For MgZn3Se2S2 (P3m1), we search for the strain along [0001] under uniaxial stress that gives a band gap of 1.53 eV, within 0.01 eV, using PBE as implemented in the unnamed plane-wave code. We compute this quantity only at -2.25, -1.5, -0.75 and 0 %.

Starting at 0 %, we obtain a value of 1.45 eV. The search starts at one end of the range, where the value turns out too low. The remaining settings all lie on one side, and the run with -1.5 % returns 1.53 eV. With 1.53 eV at -1.5 %, the result matches the target of 1.53 eV, and the search takes two runs.